Setting biaxial strain in the (001) plane to obtain a target mean nearest-neighbour distance for SiGe (Cm)

At which biaxial strain in the (001) plane would the mean nearest-neighbour distance of SiGe (Cm) come to 2.401 Å, within 0.001 Å? This was determined by Tersoff calculations in LAMMPS. The workflow allowed runs at 0, +1, +2 and +3 % and at no other settings.

At 0 %, the first run gave 2.384 Å. Because stretching a crystal usually moves its atoms apart, a result that was too low indicated which side to search next. The workflow ran +2 % and obtained 2.401 Å. This was within the tolerance of the target, and the search ended after two runs.